Finding the pressure at which MoP (WC type) reaches a target c-axis Drude plasma energy

To locate the pressure at which MoP (WC type) attains a c-axis Drude plasma energy of 6.21 eV within 0.02 eV, we performed PBEsol calculations in VASP 6.6.1 at several settings. Only the settings 0, 4, 8 and 16 GPa are admissible in the runs, which means that the search proceeds over these values alone.

We begin at 0 GPa, where the calculation yields 6.09 eV. The extreme setting used in the first run produced a value that was too low, which leaves only one side of the range open. The run with 4 GPa follows and gives 6.22 eV. This lies within the tolerance around the target of 6.21 eV, so the search ends here after two runs. An interpolation between the calculated points indicates that the value would equal 6.21 eV at roughly 3.69 GPa.